# A crystal with the target band gap among crystals that contain zinc

I looked for a crystal among 13 crystals that contain zinc whose band gap is 4.4 eV, allowing 0.1 eV either way, using mBJ in VASP on one candidate at a time. I used structures relaxed with PBE as input for these calculations.

The mean atomic mass is already known for every candidate and is listed below.

```
candidate         structure  mean atomic mass (u)
Zn2Cd2TeSe3            Fmm2                 90.01
CaZnCd2O4                Pm                 49.28
Zn2As2O7               C2/m                 35.69
Mg2Zn3SeS4              R3m                 45.20
Zn5Te3Se2             I-4m2                 86.76
Mg3Zn3Hg2Se4S4           P1                 69.65
ZnSe            zinc blende                 72.18
ZnSiO3                 C2/m                 28.29
ZnSe               wurtzite                 72.18
ZnGeO2               Cmc2_1                 42.50
MgZnGa4O8             F-43m                 35.47
Zn3AlGaO6                Pm                 35.35
MgZn2Cd2S5              R3m                 54.02
```

The choice is guided by earlier results for crystals that contain zinc, where a higher mean atomic mass has mostly come with a smaller band gap.

Starting with ZnSe (wurtzite), I obtain a band gap of 2.7 eV. To bring the value up I go to a lower mean atomic mass: ZnSiO3 at 28.29 u gives 4.4 eV. That matches the target of 4.4 eV, so the search ends here after two runs.